### Finding a crystal of the right maximum gap near the Fermi level among point defects in crystals that contain germanium

The task is to find which of 9 point defects in crystals that contain germanium has a maximum gap near the Fermi level of 0.71 eV, within 0.04 eV. The maximum gap near the Fermi level is calculated for one candidate at a time, with optB88-vdW in CP2K.

We begin from the changes in volume per atom obtained in earlier calculations, shown for each candidate in the table that follows.

```
candidate   crystal structure                      defect  change in volume (%)
GeSnO4                   Cmmm  Bi-doped, cell of 24 atoms                 7.138
Si2Ge                      Pm  Sb-doped, cell of 24 atoms                 2.728
Si5Ge                    C2/m  Sn-doped, cell of 24 atoms                 2.108
Mg2GeSnO6                  R3  In-doped, cell of 40 atoms                 3.205
ScGe2SbTe5               P3m1                       5% Bi                 0.661
Si7Ge3                   Imm2                    16.7% As                −0.277
HfTiGe2O8                Pmm2                    6.25% Cl                 3.154
SiGe2                    C2/m   B-doped, cell of 24 atoms                −4.135
GeSb2Se4                  R3m  Sn-doped, cell of 28 atoms                −0.464
```

Within point defects in crystals that contain germanium, those with a larger change in volume per atom have in earlier results mostly shown a larger maximum gap near the Fermi level, so the change in volume per atom serves as a guide when choosing among the candidates. For the first candidate, Si7Ge3 with 16.7% As, the calculation gives 0.54 eV. That is too low, so the next candidate should have a larger change in volume per atom: ScGe2SbTe5 with 5% Bi, with 0.661 %, which gives 0.36 eV. With ScGe2SbTe5 with 5% Bi, the value moved away from the target instead of towards it, which shows that the change in volume per atom is not the only factor. We continue the search. Since the result is below the target, we turn to a crystal with a larger change in volume per atom, namely Sn-doped Si5Ge (2.108 %). It gives 0.71 eV. That is the answer: Sn-doped Si5Ge, with a value of 0.71 eV, meets the target of 0.71 eV, found after three runs.